Selecting among crystals of four elements by maximum zone-centre phonon frequency without LO shift

We screened 9 crystals of four elements for a maximum zone-centre phonon frequency without LO shift of 449 cm⁻¹, within 6 cm⁻¹, by calculating one candidate at a time with PET-OMat-S in UPET. Each candidate is listed below together with its known mean atomic mass.

| candidate | mean atomic mass (u) |
|---|---|
| Ti2Fe8WMo (P3m1) | 68.52 |
| In5AsP3N (Imm2) | 75.60 |
| ZrCo6SiGe5 (P-6m2) | 64.31 |
| InAg4Sn2Sb (I4/mmm) | 113.19 |
| Li2Cd2SbN (R3m) | 62.41 |
| LiAlCo4Se8 (F-43m) | 64.39 |
| NbPtIrW5 (Pmm2) | 174.93 |
| ScInAsN (P3m1) | 62.18 |
| Ta2CrMoP4 (Pm) | 79.22 |

Candidates were chosen according to earlier findings for crystals of four elements, in which a higher mean atomic mass mostly accompanied a lower maximum zone-centre phonon frequency without LO shift.

We began with NbPtIrW5, which gave 310 cm⁻¹. As the result was too low, Ta2CrMoP4 followed, with a lower mean atomic mass of 79.22 u. It gave 423 cm⁻¹. The result fell short of the target, so a candidate with a lower mean atomic mass was calculated next. For Ti2Fe8WMo, with 68.52 u, the result was 373 cm⁻¹. Against the expected tendency, Ti2Fe8WMo gave a value further from the target. The mean atomic mass was therefore not the only factor, and the search went on. To raise the result, we selected ScInAsN, whose mean atomic mass of 62.18 u was lower, and obtained 448 cm⁻¹. The result met the target of 449 cm⁻¹ within the tolerance, and this crystal was taken as the one sought.